Target: a volume per atom of 11.73 Å³, within 0.40 Å³. Candidates: 12 crystals of space group Imm2. Method: PBEsol in the unnamed plane-wave code, one candidate per run. The table lists the known mean atomic mass of each candidate.

| candidate | mean atomic mass (u) |
|---|---|
| K2TaNbO6 | 45 |
| AlCuAg | 66 |
| Cu2GeO3 | 41 |
| Cu2GeSe3 | 73 |
| MgZn4S5 | 45 |
| Hf3Ge3N8 | 62 |
| Cd4HgTe5 | 129 |
| ZrMo2CN2 | 54 |
| CuAuSn2 | 124 |
| Cu2GeS3 | 49 |
| ZrSiGeSnO8 | 37 |
| BaSrHf2O6 | 68 |

The choice draws on earlier results for crystals of space group Imm2: there, a higher mean atomic mass usually comes with a larger volume per atom.

First calculated is Cd4HgTe5: 34.23 Å³.

The value exceeds the target, which points to a lower mean atomic mass. ZrSiGeSnO8, with 37 u, gives 10.55 Å³.

Drawing a straight line through the two latest points gives a mean atomic mass near 42 u, so Cu2GeO3 (41 u) is next. It gives 11.73 Å³.

The search ends here. This crystal meets the target of 11.73 Å³.